The lattice parameter a of YSe (rock salt) as a function of pressure

For YSe (rock salt), which pressure brings the lattice parameter a to 5.6422 Å, give or take 0.0040 Å? We find out by running PBEsol in GPAW. Keep in mind that the runs are limited to 0, 1, 2, 3 and 4 GPa.

The first run, at 0 GPa, gives 5.6841 Å.

The current value is too high. From physics, pressure usually shortens the lattice parameters, so the search moves on to 2 GPa. The result is 5.6431 Å.

That is within the tolerance, so the search ends here after two runs.